The question taken up next concerns NbN (NiAs type): which share of N replaced by F gives it a lattice parameter c of 5.5215 Å, to within 0.0100 Å? It is settled by calculations with MACE-MPA-0 in MACE. Calculations are available at 0, 5.56, 12.5 and 25 % and at no other settings.

We begin at 25 %, where the calculation yields 6.6388 Å. Too high a value from the first run, made at the end of the available range, leaves only one direction open. The next run therefore uses 12.5 % and gives 5.5594 Å.

Since the value moved towards the target without getting there, 0 %, further in the same direction, is tried next and gives 5.4511 Å. A linear estimate from the last two results puts the target near 8.1 %. The closest setting that can be used is 5.56 %, where the result is 5.4893 Å. For the target of 5.5215 Å, the search ends without a match. The adjacent settings 5.56 % and 12.5 % fall on either side of it, neither within the tolerance. Closest is 5.56 %, at 5.4893 Å, and a straight line between the two results meets the target near 8.7 %.

All runs described above are collected in the following table, in the order in which they were carried out.

```
share replaced (%)	c (Å)
25	6.6388
12.5	5.5594
0	5.4511
5.56	5.4893
```